At which biaxial strain in the (001) plane does the strain normal to the plane of ZnS (zinc blende) reach 0.594 %, within 0.100 %? Stillinger-Weber calculations in LAMMPS 22 Jul 2025 answer this. The set of possible settings consists of -1, -0.5, +0.5 and +1 % and nothing in between.

We start at −1 % and obtain 1.304 %. We know that a crystal that is stretched in a plane usually gets thinner across it. With the current value too high, this points to +0.5 %, which yields −0.627 %.

The linear estimate from the last two runs points to about −0.45 %. We run at −0.5 %, the closest available setting, and obtain 0.641 %. This matches the target 0.594 % within the tolerance, so no further run is needed. The search uses three runs.

All runs from the steps above appear below, in the order of calculation.

```
strain (%),normal strain (%)
-1,1.304
0.5,-0.627
-0.5,0.641
```